Calculations with SevenNet-0 in SevenNet 0.13.0 are used to find the share of As replaced by Sb at which Al4AsP3 (R3m) has a lattice parameter a of 3.972 Å, within 0.003 Å. Runs are possible only at the following settings: 0, 33.3, 66.7 and 100 %.

A value of 3.966 Å results from the initial run at 66.7 %. A second run at 33.3 % is needed, because the first value is too low and one run gives no direction. It yields 3.949 Å.

The change moved away from the target. The next run is therefore made on the other side, at 100 %, giving 3.982 Å. Between the adjacent settings 66.7 % and 100 % the result passes 3.972 Å, but neither run is within the tolerance. The search therefore ends with no setting found. 3.966 Å, for 66.7 %, is the closest value, and a straight line between the two results reaches 3.972 Å at about 79 %.